## Lattice parameter a of CaC2 (I4/mmm) as a function of pressure

Calculations with PET-MAD-S 1.6 in UPET 0.3.1 determine the pressure at which the lattice parameter a of CaC2 (I4/mmm) comes to 3.5958 Å, within 0.0100 Å. Runs are available only at 0, 5, 10 and 15 GPa.

A first calculation at 0 GPa yields 3.8949 Å. It is known that pressure usually shortens the lattice parameters. The value so far being too high, 5 GPa was chosen next and gave 3.7624 Å. A straight line through the last two runs reaches the target at about 11.3 GPa. The nearest available setting, 10 GPa, gives 3.6687 Å. A linear estimate from the last two results puts the target near 13.9 GPa. The closest setting is 15 GPa, which gives 3.5953 Å. This is within the tolerance. The search ends after four runs.